We searched for the biaxial strain in the (0001) plane that brought the mean nearest-neighbour distance of HfS2 (CdI2 type) to 2.4951 Å, within 0.0020 Å, using LDA calculations in Quantum ESPRESSO. Calculations were possible only at -3, -1.5, 0, +1.5 and +3 %, so the search was restricted to these settings.

A first run was made at 0 %. It gave 2.5171 Å.

The result was too high, and it is known that stretching a crystal usually moves its atoms apart. The search therefore moved to -1.5 %, which gave 2.5065 Å.

A straight line through the last two runs reached the target at about -3.1 %. The nearest available setting was -3 %, which gave 2.4961 Å.

This was within the tolerance, and the search ended there.